# Finding the pressure that gives MgFePbH6 (F-43m) the wanted volume per atom

The target is a volume per atom of 8.6 Å³ for MgFePbH6 (F-43m), within 0.1 Å³, and the setting to be found is the pressure. All runs use PBEsol in VASP. Runs are possible at 0, 4, 8, 12 and 16 GPa and at no other setting.

We start at 0 GPa, which gives 9.1 Å³.

The value so far is too high. Since pressure lowers the volume per atom, the next run moves to 8 GPa, which gives 8.2 Å³.

Drawing a straight line through the last two results gives about 4.4 GPa for the target. The closest setting that can be run is 4 GPa. It gives 8.6 Å³.

This is within the tolerance, so the search ends here after three runs.

The following table gives each run in turn, in the same order as the calculations were done.

```
pressure (GPa),volume per atom (Å³)
0,9.1
8,8.2
4,8.6
```